Identification of a crystal with a given longitudinal speed of sound among crystals of four elements

Among 9 crystals of four elements, one is sought whose longitudinal speed of sound equals 5.421 km/s to within 0.080 km/s. Candidates are calculated in turn with PET-OMat-S, using UPET 0.3.1. The following table gives the mean atomic mass of every candidate, which is available beforehand:

| candidate | structure | mean atomic mass (u) |
|---|---|---|
| TiCoNiSi6 | I4mm | 37.1 |
| Sr2TaFeO6 | P4/mmm | 50.8 |
| NiIr2RuSi8 | Cmmm | 64.1 |
| Ta2Mo8Si3Ge3 | C2 | 89.5 |
| Sc2AlGa3N6 | P2/m | 34.2 |
| K2NbBiO6 | P4/mmm | 47.6 |
| AlGa4P3N2 | R3m | 42.7 |
| LaGdPt2Bi2 | P-4m2 | 184.0 |
| Li12WMoN8 | P-4m2 | 21.6 |

Earlier results for crystals of four elements show that those with a higher mean atomic mass mostly have a lower longitudinal speed of sound. This guides the choice of candidates. The search begins with Sc2AlGa3N6. Its longitudinal speed of sound is calculated to be 7.797 km/s. Since the value is too high, Ta2Mo8Si3Ge3 is calculated next, its mean atomic mass (89.5 u) being higher. The result is 5.941 km/s. A higher mean atomic mass is called for, as the last value was too high. For LaGdPt2Bi2, with a mean atomic mass of 184.0 u, the calculation gives 3.398 km/s. The search ends without a match. From the results so far and the rule that guided the search, the wanted crystal should have a mean atomic mass between 89.5 u and 184.0 u. None of the untried candidates falls in that range. The closest result was that of Ta2Mo8Si3Ge3, at 5.941 km/s.